### Finding the pressure that gives SiS2 (I-42d) a chosen mean nearest-neighbour distance

Our task is to find the pressure at which SiS2 (I-42d) has a mean nearest-neighbour distance of 2.1130 Å, within 0.0010 Å. Calculations with MS1, run in VASP, will answer it. Only the settings 0, 1.5, 3 and 6 GPa are open to calculation, and no values in between can be tried.

Starting at 0 GPa, we find 2.1380 Å. So far the value is too high. Physics gives a clear hint here: pressure usually brings the atoms closer together. Following that hint, we move to 1.5 GPa and obtain 2.1300 Å. A linear estimate from the last two runs puts the target near 4.7 GPa. The nearest setting we can use is 6 GPa, and it gives 2.1123 Å. We have our answer: 6 GPa, giving 2.1123 Å. It took three runs to get there.